Using VASP 6.6.1 with r2SCAN, the density was computed candidate by candidate to find which of 11 crystals of three elements comes to 2.205 g/cm³ within 0.200 g/cm³. The table that follows gives the mean atomic mass of each candidate, known in advance.

```
candidate  structure  mean atomic mass (u)
Y3ScO6        Cmc2_1                  40.8
Ba3CdO4         Amm2                  73.5
CoNi3Si2      Pmc2_1                  48.5
TaNb4P5         C2/m                  70.7
Ca3SiS          Imma                  36.1
CeCu2Si2      I4/mmm                  64.7
Hf3Ge3N8          Pm                  61.8
Y3InN4          Cmmm                  54.7
AlCu2Ag           Pm                  65.5
Na3PSe4        I-43m                  52.0
Ga2InP3         Imm2                  57.9
```

The choice of candidates was guided by earlier results for crystals of three elements, in which those with a higher mean atomic mass mostly show a higher density.

The search opens with CeCu2Si2, whose density comes out at 6.663 g/cm³. As the value is above the target, Ca3SiS is chosen next for its lower mean atomic mass of 36.1 u, and it gives 2.103 g/cm³. This matches 2.205 g/cm³ within the tolerance, and the search ends with this crystal.